We search for the pressure that brings the mean nearest-neighbour distance of AlSb (zinc blende) to 2.633 Å within 0.003 Å, using LDA in SIESTA. We can run calculations only at 0, 1.5, 3 and 4.5 GPa.

We start at 3 GPa and obtain 2.614 Å. The current result is too low, and pressure usually brings the atoms closer together. The search therefore tries 0 GPa next and obtains 2.656 Å. A straight line through the last two runs reaches the target at about 1.6 GPa. The nearest available setting is 1.5 GPa, which gives 2.634 Å. That meets the target of 2.633 Å within the tolerance, and the search stops.